This section finds the biaxial strain in its plane that gives CoCl2 (single layer) a mean nearest-neighbour distance of 2.450 Å, within 0.002 Å. All runs used MACE-MPA-0 as implemented in MACE. Only 0, +1.2, +2.4 and +3.6 % are available as settings for the runs.

At 0 %, the result is 2.436 Å. It is known that stretching a crystal usually moves its atoms apart. The result so far was too low, so the next setting was +2.4 %. This gave 2.463 Å. From a straight line through the last two results, the target lies at about +1.2 %. At +1.2 %, the closest setting, the value is 2.450 Å. This is within the tolerance, and the search ends.